At which strain along [010] under uniaxial stress does NbRh (Pmma) reach a density of states near the Fermi level of 0.92 states/eV per atom, within 0.01 states/eV per atom? We answer this with r2SCAN calculations in VASP. Runs can only be done at -2, -1, 0, +1 and +2 %.

At 0 %, the first result is 0.95 states/eV per atom. Too high so far. To find the right direction, a second run at -2 % is made, giving 0.90 states/eV per atom. Next, a linear estimate: about -1.2 %. The nearest available setting is -1 %, and it gives 0.92 states/eV per atom. The target of 0.92 states/eV per atom is thus met within the tolerance after three runs.